The goal is a crystal with a volume per atom of 30.6 Å³, within 0.8 Å³, from a pool of 10 crystals that contain magnesium. Calculations with MACE-MPA-0+D3(BJ), run in MACE, check the candidates one by one.

We already have the mean atomic mass of each crystal, as listed here.

<table>
<tr><th>candidate</th><th>structure</th><th>mean atomic mass (u)</th></tr>
<tr><td>MgGeP2</td><td>I-42d</td><td>39.7</td></tr>
<tr><td>Mg2Cd4Te3Se3</td><td>P3m1</td><td>93.2</td></tr>
<tr><td>MgZn2O3</td><td>P3m1</td><td>33.8</td></tr>
<tr><td>Mg2TaAlO6</td><td>P4/mmm</td><td>35.3</td></tr>
<tr><td>MgZnCdS3</td><td>P3m1</td><td>49.7</td></tr>
<tr><td>Mg2SiSnO6</td><td>Cm</td><td>29.1</td></tr>
<tr><td>MgSiN2</td><td>R3m</td><td>20.1</td></tr>
<tr><td>Mg6SiGe2</td><td>Immm</td><td>35.5</td></tr>
<tr><td>MgCd4Te2Se3</td><td>R3m</td><td>96.6</td></tr>
<tr><td>MgCdTe2</td><td>P-4m2</td><td>98.0</td></tr>
</table>

Within crystals that contain magnesium, earlier results link a higher mean atomic mass to a larger volume per atom in most cases. That link steers the choice. The first candidate is Mg2TaAlO6, with a volume per atom of 11.3 Å³. The result is too low. Aiming higher, we pick a candidate with a higher mean atomic mass, namely MgCdTe2 with 98.0 u, and obtain 34.1 Å³. A linear estimate from the last two results points to a mean atomic mass near 88.4 u. The closest remaining candidate is Mg2Cd4Te3Se3, with 93.2 u, and its result is 31.2 Å³. That is close enough to the target to end the search, after three runs, with this crystal.